### Screening crystals that contain chromium for a target maximum zone-centre phonon frequency without LO shift

Target: a maximum zone-centre phonon frequency without LO shift of 516 cm⁻¹, within 20 cm⁻¹. Candidates: 11 crystals that contain chromium. Method: PET-OMat-S in UPET 0.3.1, one candidate at a time. The following table gives the known bulk modulus of the candidates. All values are from earlier calculations.

| candidate | structure | bulk modulus (GPa) |
|---|---|---|
| CrFeB4 | P-6m2 | 262.2 |
| Ta2Nb2CrN5 | P-6m2 | 298.2 |
| Cr2CoPd | P4/mmm | 185.4 |
| CrInCoCu | P4mm | 110.2 |
| HfCrN2 | P4/mmm | 220.0 |
| NbCrN2 | P-6m2 | 263.6 |
| Cr4AlSnC2 | P-6m2 | 142.4 |
| HfCr2N3 | I4/mmm | 199.8 |
| Cr6InSi | Pm-3 | 182.1 |
| CrFeNiPt | P4mm | 188.8 |
| NaCrTeS4 | P2/m | 33.3 |

In earlier results for crystals that contain chromium, the bulk modulus and the maximum zone-centre phonon frequency without LO shift mostly rise together. A higher bulk modulus points to a higher maximum zone-centre phonon frequency without LO shift. This guides the search.

1. We start with CrFeB4. It gives 761 cm⁻¹.
2. Too high. We pick a candidate with a lower bulk modulus, Cr6InSi (182.1 GPa). The result is 371 cm⁻¹.
3. By a straight line through the last two points, the target lies at a bulk modulus near 211.9 GPa. We pick HfCrN2, with 220.0 GPa. It gives 517 cm⁻¹.

The search is complete. This is the crystal it was looking for.